### Finding a crystal with a given density among crystals of space group R-3m

We search 12 crystals of space group R-3m for one with a density of 6.9 g/cm³, within 0.2 g/cm³. One candidate at a time is calculated with PBE in SIESTA 5.4.2. The following table shows each candidate with its known mean atomic mass.

| candidate | mean atomic mass (u) |
|---|---|
| In2Fe3 | 79 |
| Ti2CrWC4 | 47 |
| GaPb | 138 |
| Mg3ZnO4 | 25 |
| GeSnTe2 | 112 |
| ZrNiSi4 | 44 |
| GeSnN2 | 55 |
| Lu2Zn17 | 77 |
| Al2NiCu5 | 54 |
| Ta2NbW2C5 | 88 |
| Al3Pt2 | 94 |
| Zn6AgAu | 87 |

The choice is guided by earlier results for crystals of space group R-3m. In these, the crystals with a higher mean atomic mass mostly also have a higher density.

First, Lu2Zn17 is calculated. The result is a density of 8.4 g/cm³. Too high. Following the rule of thumb, we pick GeSnN2, with a lower mean atomic mass of 55 u. The result is 7.0 g/cm³. The result lies within the tolerance around the target, which makes this crystal the answer to the search.